This memo describes a search for the strain along [0001] under uniaxial stress at which VWCN (R3m) has a mean nearest-neighbour distance of 2.0671 Å, within 0.0004 Å. Each run is a calculation with SevenNet-0 in SevenNet. Runs are possible at -2, -1, 0, +1 and +2 % and at no other setting.

The first run, at 0 %, gives 2.0712 Å.

The result is too high. To see which way to move, a second run is made at −1 %, giving 2.0731 Å.

The straight line through the last two points crosses the target at about +2.2 %. Running at +2 %, the closest available setting, gives 2.0672 Å.

That is within the accepted range of the target, so the search finishes here.